## Locating a chosen ionisation energy among films that contain antimony

Which of 9 films that contain antimony has an ionisation energy of 5.51 eV, within 0.10 eV? To find out, the ionisation energy is calculated with r2SCAN in the unnamed plane-wave code for one candidate at a time. Earlier calculations give the band gap of each candidate, as listed in the following table.

```
candidate          crystal structure                   film  band gap (eV)
Ga2BSbAs2(11-20)                P3m1                  3.9 Å           1.56
Ga4Sb2AsP(11-20)                   –  8 Å, P at the surface           1.10
GaInSb2(11-20)                  P3m1                  9.1 Å           1.16
BSbO4(110)                  I4_1/amd                  4.4 Å           2.09
Al2Ga3SbP4(11-20)                R3m                  7.9 Å           1.23
Al6SbAs3P2(010)                   Cm                 12.1 Å           1.76
MgSb2O6(100)                P4_2/mnm                  4.7 Å           2.39
PtSbAs(001)                    P2_13                 12.4 Å           0.16
NaSb(001)                     P2_1/c                  5.5 Å           1.47
```

Within films that contain antimony, earlier results show the ionisation energy mostly rising as the band gap does, so that a larger band gap points to a higher ionisation energy. This guides the selection.

The first candidate is GaInSb2(11-20), whose ionisation energy comes out at 4.97 eV. The result lies below the target. The next candidate therefore has a larger band gap, namely NaSb(001) at 1.47 eV, and gives 3.68 eV. Against expectation, the calculation for NaSb(001) leads away from the target. Since the band gap does not account for everything, more candidates have to be tried. Being too low, the value points to a larger band gap. Accordingly, BSbO4(110) (2.09 eV) is calculated next, giving 8.41 eV. A straight line through the last two results puts the target at a band gap of about 1.71 eV. Of the crystals left, Al6SbAs3P2(010) comes nearest, at 1.76 eV, and gives 5.48 eV. Since this falls within the tolerance, the search is complete and this crystal is the answer.